# Matching a target maximum zone-centre vibration frequency of GaCuSe2 (I-42d) through adjustment of the share of Se replaced by S

The aim is to determine the share of Se replaced by S at which the maximum zone-centre vibration frequency of GaCuSe2 (I-42d) reaches 339.3 cm⁻¹ to within 4.0 cm⁻¹. The question is addressed through calculations with PBEsol in the unnamed code. Runs were possible at 0, 25, 50, 75 and 100 % only, and the discussion below is confined to these settings.

A first run is made at 100 %, yielding 356.4 cm⁻¹. An extreme setting was chosen for the first run, and the result exceeds the target. Consequently the search is confined to one side of the range. The next run, at 50 %, returns 336.8 cm⁻¹.

As this value is within the tolerance of the target, the search is concluded, having required two runs in total. Between the runs, interpolation gives about 56.4 % as the setting at which the value would be exactly 339.3 cm⁻¹.